RPBE calculations in VASP locate the biaxial strain in its plane that gives MoTeSe (single layer) a mean nearest-neighbour distance of 2.6770 Å, within 0.0009 Å. The available runs cover 0, +1.5, +3 and +4.5 % and no settings in between.

A first calculation at 0 % returns 2.6587 Å. The current result is too low, and stretching a crystal usually moves its atoms apart. The search therefore tries +1.5 % next and obtains 2.6666 Å. The straight line through the two latest runs hits the target at about +3.5 %. We take +3 %, the nearest setting, and obtain 2.6730 Å. From the last two runs, a linear estimate gives about +3.9 %. The closest setting is +4.5 %, and it gives 2.6776 Å. This meets the target: +4.5 % gives 2.6776 Å, after four runs.